Which of 13 crystals of space group Fm-3m has a minimum direct gap of 3.5 eV, within 0.3 eV? The minimum direct gap is calculated with SCAN in GPAW 26.7.0 for one candidate at a time.

The table below lists the mean nearest-neighbour distance of every candidate, taken from earlier calculations.

```json
[
  {"candidate": "Na3InF6", "mean nearest-neighbour distance (Å)": 2.24},
  {"candidate": "Na3ScF6", "mean nearest-neighbour distance (Å)": 2.19},
  {"candidate": "Rb3Bi", "mean nearest-neighbour distance (Å)": 3.88},
  {"candidate": "In2SiF6", "mean nearest-neighbour distance (Å)": 2.00},
  {"candidate": "Li3Bi", "mean nearest-neighbour distance (Å)": 2.90},
  {"candidate": "K3Bi", "mean nearest-neighbour distance (Å)": 3.70},
  {"candidate": "Mg2FeH6", "mean nearest-neighbour distance (Å)": 1.70},
  {"candidate": "Cs2AgSbCl6", "mean nearest-neighbour distance (Å)": 2.88},
  {"candidate": "K2SiF6", "mean nearest-neighbour distance (Å)": 1.96},
  {"candidate": "Cs2NaBiBr6", "mean nearest-neighbour distance (Å)": 3.08},
  {"candidate": "K3Sb", "mean nearest-neighbour distance (Å)": 3.64},
  {"candidate": "Cs3Bi", "mean nearest-neighbour distance (Å)": 4.04},
  {"candidate": "Cs2SiF6", "mean nearest-neighbour distance (Å)": 2.03}
]
```

For crystals of space group Fm-3m, earlier results indicate that the mean nearest-neighbour distance and the minimum direct gap mostly move in opposite directions: a larger mean nearest-neighbour distance tends to accompany a smaller value of minimum direct gap. The choice of candidates follows this. First, Rb3Bi is calculated, giving a minimum direct gap of 0.6 eV. To raise the value, the next candidate is Cs2NaBiBr6, with a smaller mean nearest-neighbour distance of 3.08 Å. Its result is 3.5 eV. This crystal fulfils the condition, which concludes the search.